Which of 14 crystals of space group C2 reaches a formation energy of -2.9035 eV/atom, within 0.0900 eV/atom? We answer by computing candidates in turn with PBE in SIESTA.

Earlier calculations give the volume per atom of each candidate, as listed below.

| candidate | volume per atom (Å³) |
|---|---|
| Sb2AsPO10 | 13.6 |
| SiSn3S8 | 27.8 |
| Na4SiCS6 | 22.8 |
| CuAuSi4Sn4 | 21.7 |
| Al2GaIn2Sb5 | 32.8 |
| Si2SnS6 | 24.2 |
| Li4ZrHfO6 | 10.3 |
| Cd4CuAuSn4 | 24.4 |
| Li4C2SO5 | 11.3 |
| Si3GeO8 | 13.9 |
| Ti2Cr6CN3 | 10.5 |
| Si3SnO8 | 14.6 |
| Ti7CrCN3 | 12.6 |
| Ta2AsPO10 | 13.6 |

Among crystals of space group C2, those with a larger volume per atom mostly have a higher formation energy, according to earlier results. The search uses this trend.

Ti2Cr6CN3 is calculated first. The result is -0.5545 eV/atom. Since the value is above the target, we try Li4ZrHfO6, with a smaller volume per atom of 10.3 Å³. This gives -2.8410 eV/atom. With this result inside the tolerance, the search identifies this crystal and stops.